**Finding the share of Si replaced by In that gives ZrHfTi2Si4 (Pm) the lattice parameter a we want**

Suppose we want the lattice parameter a of ZrHfTi2Si4 (Pm) to be 5.2262 Å, give or take 0.0070 Å. What share of Si replaced by In is needed? Calculations with PBE, using VASP 6.6.1, will tell us. You cannot pick any setting you like, though. A run can be carried out at 0, 6.25, 12.5 and 25 % only.

At 0 %, the first run comes out at 5.1644 Å. Because the first run was already at an extreme setting and came out too low, only settings in the other direction remain. We therefore move to 12.5 %, which gives 5.2299 Å. That falls within the tolerance, and the search is complete.